The question for MoSiC2 (P-4m2) is at which biaxial strain in the (001) plane its mean nearest-neighbour distance reaches 1.9482 Å, within 0.0010 Å. We are answering it with r2SCAN calculations in VASP. For now, the set of settings we can run is limited to 0, +1, +2 and +3 %.

The first run, at +2 %, gives 1.9556 Å. Our current value is too high, and stretching a crystal usually moves its atoms apart. That tells us which side to search, so the next setting was 0 %, giving 1.9399 Å. A linear estimate from the last two runs points to about +1.1 %. The nearest available setting is +1 %, and it gives 1.9477 Å. This is close enough to the target of 1.9482 Å, and we stop after three runs.